We search 13 crystals that contain potassium for a band gap of 2.786 eV within 0.100 eV. The band gap of each candidate is calculated separately with HSE06@PBE in GPAW. Before these calculations, the structures were relaxed with PBE. The mean atomic mass of each candidate is already known and is listed below.

| candidate | mean atomic mass (u) |
|---|---|
| KLiTe2H2 (Pm) | 51 |
| RbKAu6S4 (Cm) | 120 |
| Cs3K3Br2O2 (Fmmm) | 71 |
| KSrLaWO6 (F-43m) | 55 |
| KNaLa2Sn4O12 (Pmm2) | 50 |
| KAlO2 (Fd-3m) | 25 |
| K2NbSbO6 (Fm-3m) | 39 |
| K2Hg3Ge2Se8 (C2) | 97 |
| KAgO (I4/mmm) | 54 |
| KNaGeAs2 (C2) | 57 |
| KZr2BiO6 (C2/m) | 53 |
| K6TaNbS16 (C2) | 43 |
| KBiO2 (R-3m) | 70 |

We rely on a trend found in earlier results for crystals that contain potassium. A higher mean atomic mass there mostly comes with a smaller band gap. This trend informs which candidate to try.

Starting with KBiO2, the result is 1.871 eV.

Since the value is too low, KNaLa2Sn4O12 is taken next for its lower mean atomic mass of 50 u. The result is 2.819 eV.

This crystal is the one that was sought. Its value matches the target of 2.786 eV within the tolerance.